Goal: the biaxial strain in the (001) plane at which the volume per atom of NbWSi2Ge2 (C2/m) reaches 14.8 Å³, within 0.1 Å³. Calculations with LDA in SIESTA answer this. The available settings are limited to -1.6, -0.8, 0, +0.8 and +1.6 %.

The first result, at 0 %, is 14.4 Å³. The value so far is too low. Since stretching a crystal usually gives it more volume, the next run used +1.6 %, which gave 14.8 Å³. The target, 14.8 Å³, is met within tolerance. Search complete.